Choice of a crystal among crystals of space group P3m1 by band gap

Which of 11 crystals of space group P3m1 has a band gap of 3.28 eV, within 0.10 eV? The band gap is calculated with GLLB-SC in GPAW, one candidate at a time. Relaxation of the crystal structures was done first, with r2SCAN.

Known values of the mean atomic mass for all candidates:

| candidate | mean atomic mass (u) |
|---|---|
| MgGeSnS3 | 51.97 |
| Zn4TeSeS2 | 66.53 |
| Cd2TeSe | 107.85 |
| Ga3AlAs4 | 66.98 |
| ZnBeHgS3 | 61.86 |
| Mg3Zn3SeS5 | 42.36 |
| MgCdSe2 | 73.66 |
| Zn5SnTe6 | 100.93 |
| MgCdSnS3 | 58.60 |
| Be2CdHgS4 | 57.41 |
| Mg4SiGeO8 | 23.28 |

Earlier results for crystals of space group P3m1 show that those with a higher mean atomic mass mostly have a smaller band gap. This guides the choice among the candidates.

The search starts with MgGeSnS3, which gives 0.71 eV. The value is too low. With a lower mean atomic mass of 23.28 u, Mg4SiGeO8 is next and gives 7.27 eV. A straight line through the two latest results gives about 40.73 u for the mean atomic mass. The nearest candidate left, Mg3Zn3SeS5 at 42.36 u, gives 3.33 eV. Its result meets the target of 3.28 eV within the tolerance, and the search among the crystals ends.